Here the task is to find the biaxial strain in the (001) plane that brings the mean nearest-neighbour distance of Al4N3F3 (C2) to 1.865 Å, with a tolerance of 0.001 Å. The runs are done with PET-OMAD-S+D3(BJ) in UPET 0.3.1. Keep in mind that the only settings I am able to compute are -2, -1, 0, +1 and +2 %.

The first run, at 0 %, gives 1.869 Å.
I have a value that is too high. Because stretching a crystal usually moves its atoms apart, the next setting to try is -2 %, and it yields 1.857 Å.
A linear estimate based on the last two runs points to about -0.7 %. At -1 %, the nearest available setting, the result is 1.863 Å.
No available setting works here. The target of 1.865 Å falls between the results of the neighbours -1 % and 0 %, and neither is within the tolerance. The closest is -1 % at 1.863 Å. Interpolating linearly, I would expect the target at roughly -0.7 %.

I collect every run from the steps above in the following table, in the order in which they were made.

```
strain (%)  mean nearest-neighbour distance (Å)
0                                         1.869
-2                                        1.857
-1                                        1.863
```